## Finding the strain along [001] under uniaxial stress that gives CdCoIrSi (P4mm) the wanted transverse strain

At which strain along [001] under uniaxial stress does the transverse strain of CdCoIrSi (P4mm) reach -0.194 %, within 0.030 %? We answer this with calculations using PBEsol in VASP. One practical point before we go on: calculations can be done only at -1, -0.5, +0.5 and +1 %.

The calculation at +1 % comes first and gives -0.276 %. The current result is too low. We can use what we know, namely that a crystal that is stretched in one direction usually shrinks across it, to pick +0.5 % as the next setting. It gives -0.139 %. Neither +0.5 % nor +1 % gets within the tolerance, even though the target of -0.194 % lies between their results and no setting lies between them. We take +0.5 % as the closest, with -0.139 %. For a rough idea, a straight line between the two results meets the target at about +0.70 %.